The question here is which of 10 crystals that contain arsenic has a minimum direct gap of 1.109 eV, within 0.080 eV. We calculate the minimum direct gap one candidate at a time, with r2SCAN+D3(BJ) in VASP. Structure relaxation was done in an earlier step, using PBEsol. To guide the choice, here is the known mean atomic mass of each candidate.

| candidate | structure | mean atomic mass (u) |
|---|---|---|
| AlInSbAs | P3m1 | 84.6 |
| Si3As4 | P31c | 54.8 |
| In5As4P | R3m | 90.5 |
| AlInAsP | P3m1 | 61.9 |
| Ga5As4P | R3m | 67.9 |
| In3AsP2 | P3m1 | 80.2 |
| Al5As4P | R3m | 46.6 |
| AlBAsN | Pmc2_1 | 31.7 |
| Ga3InAs4 | Amm2 | 78.0 |
| Al2AsP | P3m1 | 40.0 |

For crystals that contain arsenic, earlier calculations suggest that as mean atomic mass rises, minimum direct gap tends to fall. The choice of the next candidate follows this trend. We start with Al5As4P, which gives 2.558 eV. We need to come down, so we try In3AsP2, whose mean atomic mass of 80.2 u is higher. The calculation gives 0.681 eV. Drawing a straight line through the two latest results, we expect the target near a mean atomic mass of 72.5 u. The closest remaining candidate is Ga5As4P (67.9 u), which gives 1.150 eV. This crystal meets the target within the tolerance. The search took three runs in total.